At what biaxial strain in its plane does GeSe (single layer) have a minimum direct gap of 1.21 eV, within 0.02 eV? This is determined by calculation, using PBE in VASP 6.6.1. The settings that can be calculated are -3, -1.5, 0, +1.5 and +3 %. Values in between cannot be run.

We began at +1.5 %, which gives 1.25 eV. This is too high, and a single run does not show which way to go, so a second run was made at 0 %. It gives 1.15 eV. The target of 1.21 eV falls between the results for the neighbouring settings 0 % and +1.5 %. Neither is within tolerance, so the search closes with no setting found. The best available is +1.5 % at 1.25 eV, and a straight-line estimate puts the target near +0.9 %.